Shear strain between [1-100] and [0001] and the mean nearest-neighbour distance of Nb4CS2N (P-3m1)

We seek the shear strain between [1-100] and [0001] at which Nb4CS2N (P-3m1) has a mean nearest-neighbour distance of 2.2625 Å, within 0.0010 Å. The answer comes from PET-OMAD-S calculations in UPET. The available settings are 0, +1.2, +2.4 and +3.6 %. No others can be used.

At +1.2 %, the first run yields 2.2713 Å. This is too high. One run does not show which way to go. So a second run is made at +2.4 %. It gives 2.2652 Å.

The direction was right, the step too short. A run at +3.6 % goes further and gives 2.2591 Å. Between the neighbouring settings +2.4 % and +3.6 %, the result passes the target of 2.2625 Å. Neither result is within the tolerance. The closest value is 2.2652 Å, from +2.4 %. A straight line between the two points meets the target at about +2.9 %.